Finding the biaxial strain in the (001) plane that gives CuAg4AuSn4 (Pm) the wanted mean nearest-neighbour distance

We're searching for the biaxial strain in the (001) plane that gives CuAg4AuSn4 (Pm) a mean nearest-neighbour distance of 2.8268 Å, plus or minus 0.0010 Å, by running MACE-MPA-0 in MACE 0.3.16 at several settings. We can only run the calculation at a fixed set of settings, namely -2, -1, 0, +1 and +2 %.

The first run, at 0 %, gives 2.8173 Å.

The current value is too low. It is known that stretching a crystal usually moves its atoms apart. Following that, the next setting is +2 %, with a result of 2.8261 Å.

Since this is within the tolerance of the target value, there is no need for another run.